Using VASP with PBEsol, we search for the strain along [010] under uniaxial stress giving HfTi2WSi4 (Pm) a mean nearest-neighbour distance of 2.4906 Å, within 0.0010 Å. Only the settings -1, 0, +1 and +2 % are available for runs.

We start at 0 % and obtain 2.4839 Å.
Next comes +1 %, chosen because stretching a crystal usually moves its atoms apart and the value so far is too low. This run gives 2.4902 Å.
Since this falls within the tolerance, no further run is needed.